## Searching among crystals that contain boron for a target bulk modulus

We have 10 crystals that contain boron and want one with a bulk modulus of 105 GPa, give or take 6 GPa. The bulk modulus is calculated with PBEsol, using VASP 6.6.1, for one crystal at a time.

Earlier calculations provide the formation energy for all candidates, listed here.

```
candidate,structure,formation energy (eV/atom)
B2SbAs,P3m1,0.248
BSb,zinc blende,0.369
YPt3B,R-3m,-0.750
In2BSb2P,I-4m2,0.208
CuBS2,I-42d,-0.423
Zr2HfB6,R-3m,-1.086
WB2,P6_3/mmc,-0.376
Ti3PbB,Pm-3m,-0.380
YNi2B2C,I4/mmm,-0.559
GaCu2BS4,I-42m,-0.483
```

We can use what is known about crystals that contain boron. In earlier results, those with a higher formation energy mostly had a lower bulk modulus, and we choose the next candidate accordingly.

1. Our first calculation is for CuBS2, with a result of 128 GPa.
2. Too high. We therefore choose WB2, with a higher formation energy of -0.376 eV/atom, and obtain 338 GPa.
3. With WB2, the result moved away from the target although the formation energy pointed the other way. We take this into account and go on. Since we are above the target, we move to a higher formation energy. The candidate is BSb (0.369 eV/atom), and it gives 106 GPa.

So this crystal fits the target within the tolerance, and we stop here.